## Search among crystals that contain silicon for a specified Fermi velocity

The aim is to identify which of 10 crystals that contain silicon has a Fermi velocity of 4.76 ×10⁵ m/s, within 0.08 ×10⁵ m/s. The Fermi velocity is calculated for one candidate at a time with PBEsol in CP2K 2026.2.

The following values of mean nearest-neighbour distance were taken from earlier calculations on the candidates.

```
candidate,mean nearest-neighbour distance (Å)
NiSi (CsCl type),2.44
TaWSiC (R3m),2.26
RuSiGe (half-Heusler),2.51
NiWSi2 (P4/mmm),2.55
Mo3Si (Fm-3m),2.67
WMoSiGe (P3m1),2.52
NbSiC2 (R3m),1.96
ZrHfSi2 (P4/mmm),2.67
CaSi2 (fluorite),2.83
TaMoSiC (R3m),2.26
```

In earlier results for crystals that contain silicon, the mean nearest-neighbour distance and the Fermi velocity mostly rise together: a larger mean nearest-neighbour distance goes with a higher Fermi velocity. This trend is used in selecting the next candidate.

Starting with WMoSiGe, a value of 4.13 ×10⁵ m/s was obtained. To bring the value up, the next pick had a larger mean nearest-neighbour distance. It was Mo3Si, whose mean nearest-neighbour distance was 2.67 Å, and the result was 4.92 ×10⁵ m/s. As the last result is too high, NiWSi2, with a smaller mean nearest-neighbour distance (2.55 Å), was calculated next and gave 4.76 ×10⁵ m/s. The target of 4.76 ×10⁵ m/s is thereby met within the tolerance, and this crystal is identified as the one sought.